At which pressure does the density of TaCuAg2Te4 (P-42m) reach 6.842 g/cm³, within 0.060 g/cm³? I answer this with r2SCANh calculations in the unnamed plane-wave code. For this exercise, runs are possible at 0, 1.5, 3 and 6 GPa only.

I start at 6 GPa and get 7.701 g/cm³. The current result is too high. I use the fact that pressure raises the density to choose the side, and run 1.5 GPa. The result is 6.865 g/cm³. That is close enough to 6.842 g/cm³, and the search ends.